In this search, the setting that changes is the strain along [001] under uniaxial stress, and the goal is a refractive index of 3.20 for In2TeS (Pmn2_1), within 0.01. All runs use r2SCAN+D4 in the unnamed plane-wave code. The crystal structures used here had been relaxed beforehand with a different method, r2SCAN. It helps to keep in mind that the calculations cover just -1, 0, +1 and +2 %, and nothing beyond these settings.

Starting at 0 %, the calculation returns 3.13. This falls short of the target. One result alone cannot tell us the direction to go, so we try +1 % next and get 3.16. Drawing a straight line through the two most recent results points to about +2.3 %. We take the closest setting, +2 %, and get 3.20. This is close enough to the target of 3.20, so the search stops after three runs.